Among 12 crystals that contain zinc, one with a band gap within 0.200 eV of 1.837 eV is sought. Calculations with r2SCANh in VASP are run for one candidate at a time. For the crystal structures, a prior relaxation with r2SCAN was used. The mean atomic mass is already known for every candidate and is listed below.

| candidate | structure | mean atomic mass (u) |
|---|---|---|
| Mg2ZnCdO4 | R-3m | 36.3 |
| YZn2InSi2N6 | P1 | 39.6 |
| ZnSiO3 | R3c | 28.3 |
| Mg2Zn2TeS3 | P3m1 | 50.4 |
| Zn2CdHg3Te3S3 | Cm | 110.3 |
| Zn2Cd2TeS3 | P3m1 | 72.4 |
| Zn2HgTe2Se | P3m1 | 110.9 |
| MgZnO2 | Pmmn | 30.4 |
| Mg4ZnO5 | I4/mmm | 24.3 |
| Mg2ZnCdSe4 | Cm | 67.8 |
| NaZnP | P4/nmm | 39.8 |
| MgZn2CdTe4 | Pmm2 | 97.2 |

Among crystals that contain zinc, a higher mean atomic mass has mostly gone with a smaller band gap in earlier results, and the search uses this as a guide. First in line is Zn2CdHg3Te3S3, with a band gap of 0.412 eV. That is too low, so a crystal with a lower mean atomic mass comes next: Zn2Cd2TeS3, with 72.4 u. It gives 0.479 eV. Since the value is below the target, a candidate with a lower mean atomic mass is chosen: Mg2Zn2TeS3, at 50.4 u. Its result is 1.222 eV. Drawing a straight line through the last two points, the target lies near a mean atomic mass of 32.2 u. The closest candidate left is MgZnO2, at 30.4 u, with a result of 4.022 eV. A straight line through the last two results puts the target at a mean atomic mass of about 46.0 u. Of the remaining candidates, NaZnP comes nearest (39.8 u), and it gives 1.831 eV. Here the search is complete. This is the crystal that matches 1.837 eV.